### Search over the biaxial strain in the (0001) plane for a specified minimum direct gap in Si3Ge3N8 (P-6)

This workflow searches for the biaxial strain in the (0001) plane that brings the minimum direct gap of Si3Ge3N8 (P-6) to 2.009 eV (tolerance 0.050 eV). Each run is a PBE calculation in VASP 6.6.1. Runs are possible at 0, +1.2, +2.4 and +3.6 % and at no other setting.

A first calculation at 0 % returns 3.006 eV. The first run used a setting at the end of the available range, and its result was too high. Only settings on one side therefore remain, and the next to try is +1.2 %, which gives 2.723 eV. A straight line through the last two runs reaches the target at about +4.2 %. The nearest available setting is +3.6 %, which gives 2.036 eV. That is within the tolerance of the target value, and no further runs are needed.